Screening single layers for a given ionisation energy

The search looks among 15 single layers for one with an ionisation energy of 6.470 eV, within 0.200 eV. Each candidate is calculated in turn with HSE06 in VASP 6.6.1. Structure relaxation was done earlier, with PBEsol.

The table lists the candidates with their band gap. The values come from earlier calculations.

```
candidate    band gap (eV)
WTeO                   0.9
Na2ReI6                2.4
CuBr                   3.2
Ga2In4TeSe5            2.0
LiSbBr4                2.8
ZnBiSbTe4              0.8
AlClO                  7.5
MgCl2                  7.5
Sb2BrClO2              2.7
ZrHf2PtS8              1.7
Bi2PICl2               1.9
ZnGa2O4                2.3
Hf2Pt2Se3S5            1.7
CoPS4                  2.2
HgI2                   2.9
```

Earlier results for single layers suggest a rule. A larger band gap mostly comes with a higher ionisation energy. Candidates were chosen with this in mind.

First, WTeO is tried. It gives an ionisation energy of 4.061 eV. The value is too low. The search moves to a larger band gap. CuBr, with 3.2 eV, gives 6.366 eV. This is the crystal that was looked for. No further crystals were checked.